To find the strain along [110] under uniaxial stress at which the volume per atom of TiN (rock salt) comes to 9.48 Å³, give or take 0.01 Å³, I did a series of MEAM runs in LAMMPS. I have -3.6, -2.4, -1.2 and 0 % to choose from when setting up runs, and nothing in between.

I started at 0 %, which gives 9.54 Å³. The result so far is too high. Since stretching a crystal usually gives it more volume, I moved to -2.4 %, which gives 9.43 Å³.

By a straight line through the two latest results the target lies at about -1.3 %. At -1.2 %, the closest available, I get 9.48 Å³. That is close enough to 9.48 Å³, so I ended the search here.

The table below lists every run from this page in the order they were done.

| strain (%) | volume per atom (Å³) |
|---|---|
| 0 | 9.54 |
| -2.4 | 9.43 |
| -1.2 | 9.48 |